We determine, with r2SCAN calculations in VASP 6.6.1, the share of Sb replaced by As that brings the Debye temperature of Al3GaSb4 (Pm) to 351.1 K within 5.0 K. The available settings are limited to 0, 25, 50, 75 and 100 %.

We start at 25 %, which gives 306.1 K. Being below the target, this result alone does not show which way to move. A run at 0 % gives 287.3 K. A straight line through the two latest runs meets the target at roughly 85 %. The next run is therefore at 75 %, the nearest available setting, giving 352.9 K. The result lies within the tolerance, so the search stops here.

Each run described above appears in the table below, in the order in which it was made.

```
share replaced (%)  elastic Debye temperature (K)
25                                          306.1
0                                           287.3
75                                          352.9
```